Tuning the maximum zone-centre phonon frequency without LO shift of Al2O3 (R-3) by strain along [0001] under uniaxial stress

For Al2O3 (R-3), the question was at which strain along [0001] under uniaxial stress its maximum zone-centre phonon frequency without LO shift would equal 717.19 cm⁻¹, to within 1.00 cm⁻¹. Runs with PBE+D3(BJ) in the unnamed plane-wave code were made to answer it. Runs were possible at -1, 0, +1 and +2 % and at no intermediate or further settings.

A first run was made at 0 % and gave 730.10 cm⁻¹.

The value was too high. Since one run alone did not show which way to go, a second run followed at +1 %, giving 723.66 cm⁻¹.

Drawing a straight line through the last two results placed the target near +2.0 %. The closest setting available was +2 %, and it gave 717.18 cm⁻¹.

This met the target within the tolerance, which concluded the search.